The aim was to find, among 14 crystals that contain germanium, a crystal whose density equals 2.9 g/cm³ to within 0.2 g/cm³. Each candidate was calculated in turn using LDA in SIESTA.

The candidates and their known mean atomic masses are listed in the table below.

```
candidate    structure  mean atomic mass (u)
Si5Ge             P3m1                  35.5
ZnCu2GeSe4       I-42m                  72.6
Ge3SnTe4          Pmmm                 105.9
GeSe              Pnma                  75.8
ScGeSbTe4          R3m                 107.1
LiPd2Ge        Heusler                  73.1
Si7Ge            I-42m                  33.7
In2Ge2O5         P-3m1                  50.5
SiGe2Pb           P3m1                  95.1
NiGe2             Cmce                  68.0
GeS2            P3_121                  45.6
HfGeO4            Cmmm                  52.5
Sc2GeTe4         I-4m2                  96.1
Si3Ge2Sn2C3        R3m                  50.3
```

In previous work on crystals that contain germanium, crystals with a higher mean atomic mass were found for the most part to have a higher density. This observation informed the order in which candidates were examined.

For the first candidate, In2Ge2O5, the calculation gave 6.5 g/cm³.

The result lies above the target. The next candidate, Si7Ge, has a lower mean atomic mass (33.7 u) and gave 2.8 g/cm³.

This crystal thus satisfies the target of 2.9 g/cm³ and concludes the search.